Strain along [110] under uniaxial stress needed for a target volume per atom in Ca2Au2Pb (P4/mbm)

Goal: find the strain along [110] under uniaxial stress at which Ca2Au2Pb (P4/mbm) has a volume per atom of 24.204 Å³, within 0.010 Å³. We use PBEsol calculations in VASP. The data set covers -1, 0, +1 and +2 % and no other settings.

Run 1 is at 0 %. The result is 24.281 Å³. The current value is too high. The next setting is -1 %, because stretching a crystal usually gives it more volume. The result is 24.198 Å³. This is within the tolerance. The search ends here.